### Selection by electron affinity within a set of films with (110) faces

Among 13 films with (110) faces, which one has an electron affinity of 3.206 eV? The tolerance is 0.100 eV. Candidates are calculated one after another with r2SCAN in VASP 6.6.1. The atomic positions and cell shapes were taken from a prior PBEsol relaxation. The candidates and their band gaps, known from earlier calculations, are shown in the table below.

| candidate | crystal structure | film | band gap (eV) |
|---|---|---|---|
| In2SbP(110) | – | 8 Å, Sb at the surface | 0.708 |
| MgS(110) | rock salt | 20.1 Å | 2.335 |
| AlSb(110) | zinc blende | 10.9 Å | 0.715 |
| CaSO4(110) | F-43m | 6.0 Å | 5.935 |
| NaBr(110) | rock salt | 4.2 Å | 4.687 |
| ScInN2(110) | – | 9 Å, Sc at the surface | 0.427 |
| NaLiCl2(110) | P4/mmm | 10.7 Å | 6.231 |
| Lu2Si2O7(110) | C2/m | 10.6 Å | 4.707 |
| NbGaO4(110) | C2/m | 7.2 Å | 4.032 |
| AlP(110) | zinc blende | 11.6 Å | 1.557 |
| NaAgCl2(110) | P4/mmm | 11.0 Å | 2.045 |
| Al5B2N7(110) | – | 11 Å, B at the surface | 1.740 |
| In5Sb2As3(110) | – | 11 Å, Sb at the surface | 0.714 |

For films with (110) faces, earlier results link the band gap and the electron affinity. Where the band gap is larger, the electron affinity is mostly smaller. This guides the selection.

Candidate one is NaBr(110). Its calculated electron affinity is 1.813 eV. Too low, so we move to a smaller band gap. The candidate is NaAgCl2(110), at 2.045 eV. The calculation yields 3.192 eV. This is the crystal that was looked for. No further candidates need to be checked.